We run SIESTA 5.4.2 with LDA on Pt3Se5S (P3m1) and change the biaxial strain in the (0001) plane until the mean nearest-neighbour distance lands on 2.512 Å, within 0.001 Å. The settings we can actually compute are 0, +1, +2 and +3 %, and that is the full list.

We begin with 0 %, which gives 2.489 Å. Right now we are too low. Here the physics helps: stretching a crystal usually moves its atoms apart. That points us to +1 %, which gives 2.497 Å.

If we draw a straight line through the last two points, it reaches the target near +2.9 %. We run the closest available setting, +3 %, and get 2.512 Å. We are within the tolerance now, so we can stop. In total it takes three runs.